The aim is to identify which of 12 crystals that contain vanadium has a longitudinal speed of sound of 7.7 km/s within 0.2 km/s. Candidates are calculated one after another with PET-OMAD-S in UPET.

The candidates are listed below together with their mean atomic mass, which is known beforehand.

```
candidate  structure  mean atomic mass (u)
VAlB            Cmcm                 29.58
Sr2CaV2O7       Amm2                 35.77
TaNbV2O10         P4                 38.27
Ti5V2C2N5        R3m                 31.09
VWGe2           Pmm2                 95.01
Rb2NbVO6       Fm-3m                 41.08
ZrVPd2Si4       Pmmm                 58.42
TaVN2          P-6m2                 64.98
Ta2Nb2VN5       C2/m                 66.87
Ta2VMoC4        R-3m                 69.60
TiVC2         P4/mmm                 30.71
TaNbVN3         Amm2                 61.14
```

For crystals that contain vanadium, it is known from earlier results that a higher mean atomic mass is mostly accompanied by a lower longitudinal speed of sound. This trend is used to select the next candidate. The first candidate is Ta2Nb2VN5, for which a longitudinal speed of sound of 6.5 km/s is obtained. A lower mean atomic mass is sought in the next candidate because the last result lies below the target. This leads to ZrVPd2Si4, with 58.42 u, which gives 5.6 km/s. The calculation of ZrVPd2Si4 does not follow the rule of thumb, as the result moved away from the target. Other factors besides the mean atomic mass are thus involved, and the search continues. A lower mean atomic mass is sought in the next candidate because the last result lies below the target. This leads to VAlB, with 29.58 u, which gives 9.3 km/s. A linear estimate from the last two results places the target near a mean atomic mass of 42.05 u. The closest remaining candidate is Rb2NbVO6, at 41.08 u, which yields 7.7 km/s. The search ends here, since this crystal reaches the target of 7.7 km/s within the tolerance after four runs.